The aim is to find, among 13 crystals of space group C2/m, a crystal whose minimum direct gap is 0.64 eV within 0.10 eV. We use LDA in GPAW and calculate one candidate at a time. All calculations start from structures relaxed with r2SCAN.

The known mean atomic mass of each candidate is given in the following table.

| candidate | mean atomic mass (u) |
|---|---|
| Si3SnO8 | 28 |
| Pb4SeS3 | 125 |
| TiPt2SnS8 | 68 |
| YAl3O6 | 27 |
| SiGe3O8 | 31 |
| LaSc4InN6 | 43 |
| KHgSe | 106 |
| HfSi3O8 | 33 |
| Sc2AlIn2N5 | 42 |
| Y2InCu3O6 | 48 |
| Si3Sn2 | 64 |
| Sn2OF5 | 44 |
| Pb6Te3Se2S | 151 |

Among crystals of space group C2/m, a higher mean atomic mass has in earlier results mostly gone with a smaller minimum direct gap, and we use this to pick the next candidate. The search begins with YAl3O6. Its calculated minimum direct gap is 4.56 eV. We need a lower value, so we choose Pb6Te3Se2S with its higher mean atomic mass of 151 u. It gives 0.47 eV. The result is below the target. Next is Pb4SeS3, with a lower mean atomic mass of 125 u, which gives 0.26 eV. This goes against the rule of thumb, since Pb4SeS3 moved away from the target. The mean atomic mass is clearly not the only factor, and the search goes on. Since the value is too low, we move to KHgSe, which has a lower mean atomic mass (106 u). The result is 0.70 eV. This crystal is the one we were looking for.